# In12CuAg2Au (Pmm2): finding the pressure that gives the wanted mean nearest-neighbour distance

At which pressure does the mean nearest-neighbour distance of In12CuAg2Au (Pmm2) come to 2.7392 Å, within 0.0010 Å? We run PBEsol calculations in VASP to find out. We restrict the search to 0, 0.5, 1 and 2 GPa, since the setup allows runs at these settings only.

The first result is 2.7529 Å, at 1 GPa. The current value is too high, and pressure usually brings the atoms closer together. The next run therefore uses 2 GPa and returns 2.7386 Å. This is within the tolerance, so the search ends.